The aim is to find, among 11 crystals that contain aluminium, a crystal whose effective hole mass is 0.43 mₑ to within 0.02 mₑ. Candidates are calculated one after another using WC in FLEUR. The geometries were not optimised in these runs but taken from relaxations performed with PBEsol.

The band gap of each candidate is known from earlier calculations and is listed below.

| candidate | structure | band gap (eV) |
|---|---|---|
| AlGaB2N4 | Amm2 | 3.029 |
| AlGa4As5 | I-4 | 0.586 |
| SrZrAl2O6 | P4/mmm | 1.742 |
| Sc2AlGaN4 | Pmmm | 0.492 |
| Al2GaP2N | Imm2 | 0.773 |
| YScAl2N4 | P4/mmm | 0.388 |
| Al2GaN3 | I4/mmm | 2.535 |
| AlInAs2 | R3m | 0.463 |
| AlB2PN2 | I-4m2 | 0.874 |
| Al3As2P | P3m1 | 1.246 |
| Sc2Al3GaN6 | C2/m | 1.667 |

For crystals that contain aluminium, previous results indicate that the effective hole mass is mostly larger where the band gap is larger. The choice of candidates is guided accordingly.

1. Al2GaN3 is calculated first. Its effective hole mass is 0.69 mₑ.
2. Since the value exceeds the target, the next candidate has a smaller band gap. This is Sc2Al3GaN6 (1.667 eV), which yields 0.51 mₑ.
3. Drawing a straight line through the last two points gives a band gap of approximately 1.281 eV. Among the candidates not yet calculated, Al3As2P (1.246 eV) is nearest, and it gives 0.27 mₑ.

For the target of 0.43 mₑ, the band gap should lie between 1.246 eV and 1.667 eV, according to the results obtained and the rule applied throughout the search. No untried candidate falls within that window, and the search therefore ends here without a result. The closest value, 0.51 mₑ, was found for Sc2Al3GaN6.